The task is to find the pressure at which the volume per atom of V3MoO8 (Cm) reaches 10.79 Å³, to within 0.03 Å³. Calculations with r2SCAN in the unnamed code are used to answer it. The settings that can be calculated are 0, 3, 6, 9 and 12 GPa. Values in between cannot be run.

The initial run was made at 0 GPa and gave 11.42 Å³.

The value so far is too high. Since pressure lowers the volume per atom, the next setting is 3 GPa, on the side this indicates. It gives 11.24 Å³.

That was in the right direction but short of the target. Going further, to 6 GPa, gives 11.08 Å³.

A straight line through the last two runs suggests 11.4 GPa. The nearest setting that can be used is 12 GPa, giving 10.79 Å³.

The result is within tolerance of the target of 10.79 Å³, and the search closes here.